Target: a minimum direct gap of 4.562 eV (tolerance 0.010 eV) for Cs2BrCl (P4/mmm), to be reached by adjusting the biaxial strain in the (001) plane. Method PBEsol, code GPAW 26.7.0. Only the settings 0, +1.2, +2.4 and +3.6 % are available for runs.

Starting at 0 % gives 4.663 eV. The value from the first run, taken at a range limit, exceeds the target. The search continues on the one open side with +1.2 %, which gives 4.617 eV. The last two results, joined by a straight line, reach the target at about +2.6 %. At +2.4 %, the nearest available setting, the result is 4.561 eV. That meets the target of 4.562 eV. Search complete.